Here the biaxial strain in the (001) plane serves as the setting to be tuned. The goal is a volume per atom of 25.75 Å³ for Ga2InSbAs2 (Imm2), within 0.05 Å³, as calculated with PBEsol in VASP. Only the settings -2, -1, 0, +1 and +2 % are accessible in the calculations.

The initial setting is -1 %. It gives 26.03 Å³. The last result was too high. The correction follows from the fact that stretching a crystal usually gives it more volume. The next run was made at -2 %. This gave 25.75 Å³. This result lies within the tolerance, so the search ends here.